We look for the biaxial strain in the (0001) plane that gives AlGa2As3 (P3m1) a mean nearest-neighbour distance of 2.451 Å, within 0.002 Å, using PET-OMat-S calculations in UPET. The available runs cover -2.25, -1.5, -0.75 and 0 % and nothing in between.

At -0.75 %, the first calculation yields 2.476 Å. The value so far is too high. Since stretching a crystal usually moves its atoms apart, the next setting to try is -1.5 %, which gives 2.464 Å. A linear estimate based on the last two runs lands at about -2.31 %, so the next run uses -2.25 %, the nearest available setting. It gives 2.452 Å. This result falls inside the tolerance, and the search stops here.

For reference, the runs appear below in the sequence in which they were made.

| strain (%) | mean nearest-neighbour distance (Å) |
|---|---|
| -0.75 | 2.476 |
| -1.5 | 2.464 |
| -2.25 | 2.452 |